At what share of Mg replaced by Ca does the lattice parameter a of MgC2 (P4_2/mnm) reach 4.3061 Å, within 0.0200 Å? Calculations with r2SCAN in the unnamed code are used to answer this. The available runs are limited to the settings 0, 25, 50, 75 and 100 %.

At 25 %, the starting point, the result is 4.0880 Å. This is too low, and a single run cannot show which way to move, so a second run is made at 0 %. It gives 3.9362 Å. From the last two runs, a linear estimate puts the target at about 61 %. At 50 %, the nearest setting to this, the result is 4.1930 Å. The straight line through the two most recent results meets the target at about 72 %. The nearest possible setting is 75 %, and it gives 4.3132 Å. With 4.3132 Å at 75 %, the result is within tolerance, and the search ends after four runs.